### Finding the biaxial strain in the (001) plane that gives K2Se (antifluorite) a chosen in-plane stress

Calculations with LDA in VASP are used to find the biaxial strain in the (001) plane at which the in-plane stress of K2Se (antifluorite) comes to -0.33 GPa, within 0.06 GPa. Only the settings -1.6, -0.8, +0.8 and +1.6 % are available for runs.

The first run, at -1.6 %, gives -0.60 GPa. Here the value is too low, and more stretching needs more tensile stress. This points to +0.8 % as the next setting, which yields 0.29 GPa.

Following a straight line through the last two runs, the target lies near -0.87 %. The next run uses -0.8 %, the nearest setting, and gives -0.30 GPa. The target, -0.33 GPa, is reached within the tolerance, so the search ends.